I looked among 8 crystals of space group I4/mmm that contain gold for a minimum optical phonon frequency of 81.49 cm⁻¹, within 1.00 cm⁻¹. The minimum optical phonon frequency was calculated for one candidate after another, with PBEsol in GPAW 26.7.0. Earlier calculations give the mean nearest-neighbour distance of all candidates, as listed below.

```
candidate  mean nearest-neighbour distance (Å)
Zn2Au                                   2.6955
InAu2                                   2.8273
TiAu2                                   2.7957
ScAu2                                   2.8543
ZrAu2                                   2.8926
HfAu2                                   2.8834
Ag5Au4                                  2.8653
YAu2                                    2.9761
```

For crystals of space group I4/mmm that contain gold, earlier results indicate that a larger mean nearest-neighbour distance mostly goes with a smaller value of minimum optical phonon frequency, and I chose the candidates with this in mind. A first run for ZrAu2 gives 108.17 cm⁻¹. Too high, so I looked for a larger mean nearest-neighbour distance and took YAu2 (2.9761 Å). The result is 81.23 cm⁻¹. This is the crystal sought, with a value that matches 81.49 cm⁻¹ within the tolerance.